**Which of the crystals that contain gallium comes closest to the wanted formation energy**

We want to find, among 11 crystals that contain gallium, one whose formation energy is −0.3381 eV/atom to within 0.0800 eV/atom. Each candidate is calculated in turn with PBE in VASP.

From previous calculations we already know the mean nearest-neighbour distance of each candidate. These values are listed here.

| candidate | structure | mean nearest-neighbour distance (Å) |
|---|---|---|
| ZnAl3Ga4 | Cm | 2.52 |
| AlGa2N3 | R3 | 1.93 |
| Sc3GaN4 | Pm | 2.08 |
| ZnAl3GaCdO8 | P-1 | 1.89 |
| AlGa3Sb2As2 | Fmm2 | 2.56 |
| GaInSbP | Pmm2 | 2.56 |
| Li2GaPTe | P4/mmm | 2.58 |
| La2YGaO6 | R-3 | 2.12 |
| Ga2InN3 | P3m1 | 1.99 |
| Al3Ga3AsN5 | Cm | 1.99 |
| Al3Ga2BiAs4 | R3m | 2.51 |

For crystals that contain gallium, earlier results suggest that the mean nearest-neighbour distance and the formation energy mostly rise together, so those with a larger mean nearest-neighbour distance tend to have a higher formation energy. This guides the choice.

For AlGa3Sb2As2, the first candidate, the calculation yields −0.2378 eV/atom. That is too high, so a crystal with a smaller mean nearest-neighbour distance is next: Al3Ga2BiAs4, whose mean nearest-neighbour distance is 2.51 Å. It gives −0.3044 eV/atom. This crystal therefore fulfils the search, which ends after two runs.